Locating the wanted change in volume per atom among tellurium-doped crystals

Among 14 tellurium-doped crystals, the workflow seeks one with a change in volume per atom within 0.05 % of 3.27 %, calculating the change in volume per atom with Stillinger-Weber in LAMMPS 22 Jul 2025 for one candidate at a time. The table lists the distance to the site's neighbours for each candidate, taken from earlier calculations.

| candidate | crystal structure | defect | mean distance to neighbours (Å) |
|---|---|---|---|
| Zn2SeS | P-4m2 | Te-doped, cell of 32 atoms | 2.5932 |
| Cd3SeS2 | Imm2 | Te-doped, cell of 30 atoms | 2.7253 |
| CdSe | zinc blende | Te-doped, cell of 32 atoms | 2.7510 |
| Zn2HgSeS2 | P3m1 | Te-doped, cell of 36 atoms | 2.7066 |
| CdHg2Se2S | Cmc2_1 | Te-doped, cell of 36 atoms | 2.7391 |
| CdHgSeS | P3m1 | Te-doped, cell of 36 atoms | 2.7303 |
| Zn5HgSeS5 | P3m1 | Te-doped, cell of 48 atoms | 2.5736 |
| Cd5Se2S3 | R3m | Te-doped, cell of 30 atoms | 2.7219 |
| HgS | zinc blende | Te-doped, cell of 32 atoms | 2.7377 |
| Cd3Hg3Se5S | P3m1 | Te-doped, cell of 36 atoms | 2.7465 |
| Cd6Se5S | P3m1 | Te-doped, cell of 36 atoms | 2.7409 |
| Zn2CdSe3 | P3m1 | Te-doped, cell of 24 atoms | 2.6156 |
| ZnS | P6_3mc | Te-doped, cell of 32 atoms | 2.5549 |
| CdS | wurtzite | Te-doped, cell of 48 atoms | 2.7060 |

In earlier results on tellurium-doped crystals, distances to the site's neighbours and changes in volume per atom mostly move in opposite directions, a larger distance to the site's neighbours going with a smaller change in volume per atom. The search relies on this.

1. Run 1: Te-doped Zn2HgSeS2, giving 1.23 %.
2. Since the value is too low, the next candidate is Te-doped ZnS, whose distance to the site's neighbours is smaller (2.5549 Å). Result: 3.25 %.

This crystal is the one sought, and the search ends.